This report covers a search for the strain along [100] under uniaxial stress that gives SiGe3O8 (P2) a band gap of 1.746 eV within 0.010 eV, based on LDA calculations in GPAW 26.7.0. All structures were first relaxed with PBE and then used as input. Runs can only be made at the following settings: 0, +1.5, +3 and +4.5 %.

The first run, at 0 %, gives 1.894 eV. With +3 %, the next run gives 1.743 eV. This follows from the first run, which used the outermost setting and returned a value that was too high, so only one side of the range was left to search. That meets the target of 1.746 eV within the set tolerance, so no further runs are needed. An interpolation between the runs places exactly 1.746 eV at about +2.94 %.